Search over pressure for Mn (Fmmm). Target lattice parameter c: 3.97 Å within 0.01 Å. Each run is a PBE calculation in Quantum ESPRESSO. The choice is limited to 0, 5, 10, 15 and 20 GPa. Runs at other settings are not possible.

Run 1, at 0 GPa: 4.07 Å. The result is too high. From physics, pressure usually shortens the lattice parameters. That points to 5 GPa as the next setting. 5 GPa gives 4.03 Å.

Right direction, too short a step. Next: 15 GPa. Result: 3.97 Å. This is within the tolerance. The search ends here.